**Choosing biaxial strain in the (0001) plane to set the band gap of CdAs2O6 (P-31m)**

At which biaxial strain in the (0001) plane does the band gap of CdAs2O6 (P-31m) reach 3.20 eV, within 0.03 eV? I answer this with LAK calculations in VASP. The crystal structures were relaxed beforehand with PBEsol. I can run calculations only at the following settings: -1.5, -0.75, 0, +0.75 and +1.5 %.

I start at +0.75 % and obtain 2.95 eV.

Too low so far. I probe −0.75 % to see which way the value moves, and obtain 3.20 eV. It matches the target of 3.20 eV within the tolerance. Search complete.